Target: a minimum direct gap of 4.841 eV for ZrHfO4 (P-3m1), to within 0.010 eV. Variable: shear strain between [1-100] and [11-20]. Calculations: r2SCAN+rVV10, VASP. Lattice parameters and atomic positions come from an earlier relaxation with PBE+D3(BJ). Calculations are available only at 0, +2.25, +4.5 and +6.75 %.

An initial calculation at 0 % gives 4.891 eV. The value from the first run, taken at the outermost setting, was too high. This left one side of the range open, and +2.25 % was tried next, with the result 4.838 eV. This satisfies the tolerance for the target value 4.841 eV, and the search ends after two runs. Exactly 4.841 eV corresponds, by interpolation between the runs, to about +2.12 %.